# Finding the share of Cd replaced by Zn at which Cd4Te2SeS (Pmm2) reaches a target volume per atom

Calculations at the MACE-MPA-0 level in MACE were used to locate the share of Cd replaced by Zn at which Cd4Te2SeS (Pmm2) attains a volume per atom of 27.464 Å³, to within 0.300 Å³. Runs can be carried out only at 0, 25, 50, 75 and 100 %, with no intermediate settings.

We began at 0 %, which yields 32.160 Å³. With the first run placed at one end of the range of settings and its result too high, all remaining candidates lie on a single side. Among them, 50 % comes next, and it gives 28.806 Å³. The linear estimate based on the last two runs is about 70 %, and the closest setting that can be used, 75 %, gives 27.332 Å³. This value is within the tolerance, so the search ends after three runs.